This section searches 13 crystals of space group I4/m for a density of 5.0 g/cm³, within 0.1 g/cm³. Calculations are done individually with MACE, using MACE-MPA-0. For all candidates the mean atomic mass is available in advance:

| candidate | mean atomic mass (u) |
|---|---|
| Ca2TaRuO6 | 45.8 |
| NiRu4Si10 | 49.6 |
| Ca2HfRuO6 | 45.6 |
| La2InRuO6 | 59.0 |
| La2ScTiO6 | 46.7 |
| TiAlBi2O6 | 58.9 |
| Sr2TiNbO6 | 41.2 |
| HfRuSn2O6 | 61.3 |
| Ca2RuSnO6 | 39.6 |
| Sc2ZnGeO6 | 32.4 |
| Nb5Te4 | 108.3 |
| Ca2TaSbO6 | 47.9 |
| Sc4AlN5 | 27.7 |

Earlier results for crystals of space group I4/m show that those with a higher mean atomic mass mostly have a higher density. This guides the choice of candidates.

Starting with Ca2RuSnO6, the result is 5.2 g/cm³. Above target. Next is Sc2ZnGeO6, with a lower mean atomic mass (32.4 u). Result: 5.0 g/cm³. This is the required crystal. The search is complete after two runs.